I searched 10 crystals of space group Pm that contain silicon for one with a Debye temperature of 396.20 K, allowing 6.00 K either way. The Debye temperature of each candidate came from a separate PET-OMat-S calculation in UPET 0.3.1. What we did know from the start is the mean atomic mass of each crystal:

```
candidate	mean atomic mass (u)
Si7Sn	39
ZrTi3Si4	43
Pt2Ir2SiGe3	128
Ni2Pd2Si3Ge	61
CoPtIr2Si4	94
Ta3Ir4MoSi4	127
Si3Sn3N8	39
HfTiW2Si4	88
Ni3Pt5Si6Ge2	92
Co2PdIrSi4	66
```

Among crystals of space group Pm that contain silicon, a higher mean atomic mass has mostly gone with a lower Debye temperature in earlier results. I used that to guide the choice.

Starting with Si7Sn, the calculated Debye temperature is 483.10 K. That is too high, so the next candidate should have a higher mean atomic mass: Co2PdIrSi4, with a mean atomic mass of 66 u. It gives 438.69 K. A straight line through the last two results puts the target at a mean atomic mass of about 92 u. Of the crystals left, Ni3Pt5Si6Ge2 comes nearest (92 u), and it gives 322.92 K. The value is too low. Going to a lower mean atomic mass leads to HfTiW2Si4 at 88 u, which gives 409.14 K. So the search ends here with no hit. It is worth seeing how that conclusion is reached. The results and the guiding rule together say the wanted crystal should have a mean atomic mass between 88 u and 92 u, and when I checked the candidates we had not run yet, none of them fell between those values. The closest result was HfTiW2Si4's, at 409.14 K.